At which share of Se replaced by S does the lattice parameter b of ZrHfTe2Se2 (single layer) come to 6.64 Å, within 0.01 Å? This is answered with r2SCAN in the unnamed plane-wave code. The available runs are limited to 0, 25, 50, 75 and 100 %.

The first run, at 50 %, gives 6.67 Å. The value is too high. The direction is not yet known. A second run at 100 % gives 6.61 Å.

A straight line through the last two points crosses the target at about 75 %. The run at 75 %, the nearest setting, gives 6.64 Å. This is within the tolerance. The search ends here.